# What biaxial strain in the (001) plane gives ZrHfSi2O8 (I-4m2) the minimum direct gap we are after

The aim was a minimum direct gap of 5.463 eV for ZrHfSi2O8 (I-4m2), within 0.020 eV, by adjusting the biaxial strain in the (001) plane. All runs were PBEsol calculations in GPAW. The calculations can only be run at -4.5, -3, -1.5 and 0 %.

To begin with I did a run at 0 % and got 5.141 eV.

The first run used a setting at one end of the range, and its result was too low. That leaves only the settings on one side, so I tried -3 % next, which gave 5.468 eV.

That falls within the tolerance, so no further runs were needed.